Objective: the biaxial strain in the (001) plane at which Ni3PdSi2Ge2 (Pm) has a density of 7.472 g/cm³, to within 0.010 g/cm³. Method: MACE-MPA-0 as implemented in MACE. Calculations are available only at the following settings: -1, 0, +1 and +2 %.

The search starts at +2 %, giving 7.302 g/cm³.

The current value is too low. Since stretching a crystal usually lowers its density, the next run uses 0 % and gives 7.432 g/cm³.

The linear estimate is -0.6 %. The nearest setting, -1 %, is calculated next and gives 7.500 g/cm³.

The search terminates with no qualifying setting. Between the neighbouring settings -1 % and 0 % the result crosses the target of 7.472 g/cm³, but both values miss it by more than the tolerance. -1 % comes closest with 7.500 g/cm³, and linear interpolation locates the target at roughly -0.6 %.